## Choosing the biaxial strain in the (10-10) plane that gives Ga5SbAs2P2 (R3m) a wanted volume per atom

We look for the biaxial strain in the (10-10) plane at which Ga5SbAs2P2 (R3m) has a volume per atom of 23.51 Å³. A deviation of up to 0.04 Å³ is accepted. The calculations use PBE in VASP. The only settings that can be computed are -2.4, -1.6, -0.8 and 0 %.

The first run is at 0 %. It gives 23.75 Å³.
At this point the value is too high. The relevant fact is that stretching a crystal usually gives it more volume. This points to -0.8 % as the next setting. The run gives 23.50 Å³.
The result lies within the tolerance. The search took two runs in total.
An interpolation between the runs puts exactly 23.51 Å³ at about -0.768 %.